We determine the biaxial strain in the (001) plane at which the strain normal to the plane of Sc3InN4 (Cmmm) reaches 0.579 % within 0.100 %, using PBEsol calculations in VASP 6.6.1. We considered exclusively the values -2.4, -1.2, +1.2 and +2.4 %.

Initially, at +1.2 %, the value is -0.580 %. At this stage the result is too low. It is known that a crystal that is stretched in a plane usually gets thinner across it. The search therefore moves to -1.2 %, which yields 0.627 %. Since this matches the target of 0.579 % within the tolerance, no further runs are needed.